The task is to find which of 13 films with (110) faces that contain vanadium has a surface energy of 2.68 J/m², within 0.08 J/m². The surface energy is calculated one candidate at a time with PBEsol in VASP.

Earlier calculations give the mean nearest-neighbour distance for every candidate, listed here:

| candidate | crystal structure | film | mean nearest-neighbour distance (Å) |
|---|---|---|---|
| Ta2VC3(110) | I4/mmm | 8.7 Å | 2.07 |
| VNiP(110) | half-Heusler | 7.6 Å | 2.27 |
| VCo2Sn(110) | Heusler | 4.2 Å | 2.34 |
| YVO4(110) | I4_1/amd | 10.0 Å | 1.80 |
| TiVCN(110) | P4/mmm | 10.4 Å | 2.02 |
| VRuSi(110) | half-Heusler | 10.0 Å | 2.39 |
| VPtSi(110) | half-Heusler | 8.1 Å | 2.44 |
| LuVO4(110) | I4_1/amd | 7.4 Å | 1.79 |
| VSbSe4(110) | Imma | 5.2 Å | 2.39 |
| VNi2(110) | Immm | 4.1 Å | 2.32 |
| LaVO4(110) | I4_1/amd | 10.5 Å | 1.83 |
| V(110) | bcc | 8.4 Å | 2.46 |
| V2RuMo(110) | Heusler | 4.2 Å | 2.42 |

Earlier results for films with (110) faces that contain vanadium show that those with a larger mean nearest-neighbour distance mostly have a higher surface energy. That gives a sensible way to choose which candidate to try. The search begins with VNi2(110). Its surface energy is 2.44 J/m². Since the value falls short, the next candidate is VRuSi(110), whose mean nearest-neighbour distance of 2.39 Å is larger. The result is 2.06 J/m². The result for VRuSi(110) moved away from the target, against the rule of thumb, so the mean nearest-neighbour distance is not all that counts. The search goes on. Since the value falls short, the next candidate is VPtSi(110), whose mean nearest-neighbour distance of 2.44 Å is larger. The result is 1.94 J/m². Against expectation, the result for VPtSi(110) is further from the target. The mean nearest-neighbour distance is evidently not the whole story, so the search continues. Since the value falls short, the next candidate is V(110), whose mean nearest-neighbour distance of 2.46 Å is larger. The result is 2.65 J/m². That is close enough to 2.68 J/m², so the search stops with this crystal.